I wanted to know at which share of Sc replaced by Al the lattice parameter b of YSc5N6 (P2/m) reaches 3.0198 Å, within 0.0100 Å. I answered this with calculations using r2SCAN in VASP. I can only run the calculation at the following settings: 0, 40, 60, 80 and 100 %.

At 0 %, the first run gives 3.2382 Å. My first run used a setting at one end of the range, and its value came out too high. That leaves only the settings on one side, so I ran 40 % next. It gives 3.1605 Å. That was the right direction, but not far enough. The next run, at 60 %, gives 3.0928 Å. A straight line through the two latest runs points to about 82 %. The nearest available setting is 80 %, where I obtained 3.0216 Å. That result lies close enough to the target of 3.0198 Å, and the search stops after four runs.